To find the strain along [001] under uniaxial stress at which the minimum optical phonon frequency of ZrHfC2 (P4/mmm) comes to 169.8 cm⁻¹ (within 0.4 cm⁻¹), I did a series of PET-MAD-S 1.6 calculations with UPET. The setup allows runs at -3.6, -2.4, -1.2 and 0 %, but not at any other setting.

First I tried 0 % and got 164.2 cm⁻¹.

After the first result came back too low at an end of the range, the search could only go one way. −1.2 % was next in line and returned 166.9 cm⁻¹.

A straight line through the last two runs reaches the target at about −2.5 %. The nearest setting available is −2.4 %, which gave 169.9 cm⁻¹.

Since that falls inside the tolerance, no further runs were needed. In total it took three runs.

Below is a table of all the runs described above, in the order I made them.

```json
[
  {"strain (%)": 0, "min. optical phonon at Γ (cm⁻¹)": 164.2},
  {"strain (%)": -1.2, "min. optical phonon at Γ (cm⁻¹)": 166.9},
  {"strain (%)": -2.4, "min. optical phonon at Γ (cm⁻¹)": 169.9}
]
```